The question is which of 13 crystals that contain antimony has a volume per atom of 17.125 Å³, within 0.600 Å³. We calculate the volume per atom one candidate at a time, with PET-OMat-S in UPET. Each candidate's mean atomic mass is known in advance. Here they are.

```
candidate    structure  mean atomic mass (u)
VGe2SbO6          Amm2                 41.40
GaInSbP           Pmm2                 84.32
Ga2SbAs2P        I-4m2                 73.67
AlGa3SbAs2P         Cm                 67.34
AlIn2B2Sb5      C222_1                 88.70
Ca3VSbO7          I4mm                 33.74
Cu2Sb           P4/nmm                 82.95
Mn3NiSb3As5         Pm                 80.28
Ca4Sb2O         I4/mmm                 59.98
Cd4Sb6ICl           C2                111.88
Ga3InSb4          Amm2                101.38
AlSbO4          P6_3mc                 35.46
VPb2SbO6          Amm2                 68.31
```

Among crystals that contain antimony, a higher mean atomic mass has mostly gone with a larger volume per atom in earlier results. We use this to decide which candidate to try. The search begins with Ga3InSb4, whose volume per atom turns out to be 31.661 Å³. The result exceeds the target. Next comes VGe2SbO6, with a lower mean atomic mass of 41.40 u, and it gives 16.983 Å³. That settles it: VGe2SbO6, at 16.983 Å³, meets the target after two runs.